**How the transverse strain of LaYAl2O6 (I-42m) depends on strain along [100] under uniaxial stress: status of the search**

This part concerns LaYAl2O6 (I-42m). Using SevenNet-0 calculations in SevenNet, I search for the strain along [100] under uniaxial stress at which its transverse strain is -0.399 %, give or take 0.040 %. Runs are possible only at -1.6, -0.8, +0.8 and +1.6 %, so the answer has to come from these settings.

At -1.6 % I get 0.411 %. The value so far was too high. Since a crystal that is stretched in one direction usually shrinks across it, I moved to +0.8 %, on the side this points to, and obtained -0.196 %.

On a linear estimate through the last two runs, the target lies at about +1.60 %. I used +1.6 %, the nearest available, and obtained -0.387 %. That is close enough to the target of -0.399 %, and the search ends here.